Target: a work function of 3.16 eV within 0.07 eV, among 8 films with (100) faces. Each candidate is calculated in turn with PBE in Quantum ESPRESSO. Earlier calculations give the mean nearest-neighbour distance of each candidate:

```
candidate        crystal structure                    film  mean nearest-neighbour distance (Å)
AlGa2As2N(100)               I-4m2                   5.7 Å                                2.214
NbReSi4(100)                  C2/m                   7.9 Å                                2.537
HfWMoSi2Ge(100)                  –  8 Å, Hf at the surface                                2.650
Ti2PdPtSi2(100)             Pmn2_1                   3.8 Å                                2.506
CoNiIrSi6(100)                I4mm                   3.9 Å                                2.320
Zr4CoAu(100)                  I422                  10.0 Å                                2.652
BaCuRuAs2(100)               I-4m2                   4.1 Å                                2.519
PtIrO4(100)                   Cmmm                   6.4 Å                                1.992
```

For films with (100) faces, earlier results link a larger mean nearest-neighbour distance mostly to a smaller work function. The choice of candidates follows this.

First candidate: Ti2PdPtSi2(100), 4.47 eV.

The result is too high, which points to a larger mean nearest-neighbour distance. The next candidate is therefore Zr4CoAu(100), with a mean nearest-neighbour distance of 2.652 Å, and it gives 3.13 eV.

Match found after two runs: this crystal meets 3.16 eV within tolerance.